This search looks for the pressure that gives RuSe2 (Pa-3) a Young's modulus of 271.72 GPa, to within 1.00 GPa. Each run is a PBEsol calculation in VASP. Runs can be made at 0, 1.5, 3, 4.5 and 6 GPa only.

The first run is made at 0 GPa. The result is 254.30 GPa. A result that is too low at an extreme setting leaves settings on one side only. The search therefore continued with 1.5 GPa. This run gave 260.13 GPa. By a linear estimate, the target lies at about 4.5 GPa. The run is made at 4.5 GPa, the nearest possible setting. It yields 271.35 GPa. The result lies within the tolerance. No further runs were needed.